We look for the pressure that brings the minimum direct gap of AlAs (zinc blende) to 2.313 eV, with a tolerance of 0.040 eV. Each run uses LDA in PySCF 2.15.1. The structures come from an earlier relaxation with PBEsol, not with the method used here. For this task, you pick your runs from 0, 2, 4 and 8 GPa and from nothing else.

You start at 0 GPa and obtain 1.915 eV.

The first value is too low, and the setting behind it already lies at the edge of the range. The remaining candidates all lie on one side, and 4 GPa comes next. It yields 2.328 eV. This lies within the tolerance, so the search stops.